Among 11 crystals of space group Pm that contain nitrogen, which one has a band gap of 0.92 eV? The tolerance is 0.10 eV. Candidates are calculated one after another with SCAN in VASP 6.6.1. The volume per atom of each candidate is known from earlier calculations. The values are listed below.

| candidate | volume per atom (Å³) |
|---|---|
| HfGeSn4N8 | 15.9 |
| GaIn3As3N | 23.2 |
| Al2GaInN4 | 11.8 |
| SiGe5N8 | 12.2 |
| Y3Al3Ga2N8 | 13.1 |
| Ga2In2AsN3 | 15.9 |
| GaInSb2N4 | 16.6 |
| Sc3Al3Ga2N8 | 12.0 |
| CrMo3CN3 | 9.6 |
| Ga3InN4 | 12.4 |
| Al3Ga2In3N8 | 12.4 |

Among crystals of space group Pm that contain nitrogen, a larger volume per atom mostly goes with a smaller band gap. The search uses this rule to choose the next candidate. The calculation for GaIn3As3N comes first. It yields 0.00 eV. The result falls short of the target. So we choose GaInSb2N4, whose volume per atom is smaller at 16.6 Å³. Its result is 0.00 eV. Too low, so we move to a smaller volume per atom. The candidate is Y3Al3Ga2N8, at 13.1 Å³. The calculation yields 1.72 eV. The value is above the target. The next candidate needs a larger volume per atom. HfGeSn4N8 has 15.9 Å³ and gives 0.87 eV. This crystal meets the requirement. The search ends after four runs.